Among 11 crystals of space group P3m1, one with a minimum optical phonon frequency of 55 cm⁻¹ ± 3 cm⁻¹ is sought. Each candidate is calculated in turn, using PBEsol in Quantum ESPRESSO.

Known mean atomic mass for all candidates:

| candidate | mean atomic mass (u) |
|---|---|
| MgCdSe2 | 73.66 |
| ZnBeHgTe3 | 109.63 |
| BaGaSnH | 81.69 |
| ZnBeS2 | 34.63 |
| ZnCuO2 | 40.23 |
| YAl2GaN4 | 33.58 |
| Si3GeC4 | 25.62 |
| Si4Ge2SnC3 | 41.23 |
| MgCdSeS | 61.94 |
| Al2SbAs | 62.66 |
| MgZnCd2O4 | 47.31 |

Earlier results for crystals of space group P3m1 show that those with a higher mean atomic mass mostly have a lower minimum optical phonon frequency. This guides the choice of candidates.

The first candidate is MgCdSeS, with a minimum optical phonon frequency of 47 cm⁻¹.

That is too low. Next comes a crystal with a lower mean atomic mass: MgZnCd2O4, at 47.31 u. It gives 37 cm⁻¹.

For MgZnCd2O4 the result moved the wrong way. This shows that mean atomic mass alone does not determine the outcome. The search continues. To bring the value up, the next candidate has a lower mean atomic mass: YAl2GaN4 (33.58 u). The result is 62 cm⁻¹.

By a linear estimate from the last two results, the target lies at about 37.42 u in mean atomic mass. Next is ZnBeS2 (34.63 u): 108 cm⁻¹.

Against the rule of thumb, ZnBeS2 lies further from the target. So mean atomic mass does not decide alone. The search goes on. A candidate with a higher mean atomic mass should bring the value down. The next one is Si4Ge2SnC3, whose mean atomic mass is 41.23 u, and it gives 53 cm⁻¹.

With a target of 55 cm⁻¹, this crystal meets the criterion, and no further crystals are needed.